# Matching a wanted band gap within crystals that contain calcium

Which of 10 crystals that contain calcium has a band gap of 0.6 eV, within 0.1 eV? The band gap is calculated with PBE in SIESTA 5.4.2, one candidate at a time. Earlier calculations provide the formation energy for each candidate, as listed in the table.

| candidate | structure | formation energy (eV/atom) |
|---|---|---|
| Na3CaBiSe4 | P-43m | -0.9039 |
| Ca2TaSbO6 | P4/mmm | -2.2925 |
| CaAgAs | P-62m | -0.8347 |
| CaSc2CO2 | I4/mmm | -2.0862 |
| Sr2CaMoO6 | Fm-3m | -2.8208 |
| CaPd | CsCl type | -0.7021 |
| BaCaBi2Sb2 | Cm | -0.5585 |
| CaAl2GaAs | P3m1 | -0.4214 |
| CaZn2As2 | P-3m1 | -0.6744 |
| CaZr2PbO6 | P4mm | -2.9148 |

Earlier results for crystals that contain calcium show that those with a higher formation energy mostly have a smaller band gap. This guides the choice of candidate. BaCaBi2Sb2 is calculated first. It gives 0.0 eV. This lies below the target. We therefore try Na3CaBiSe4, whose formation energy is lower, at -0.9039 eV/atom. Its result is 1.8 eV. A straight line through the last two results puts the target at a formation energy of about -0.6736 eV/atom. Of the crystals left, CaZn2As2 comes nearest, with -0.6744 eV/atom. It gives 0.5 eV. This meets the target of 0.6 eV, so the search ends here.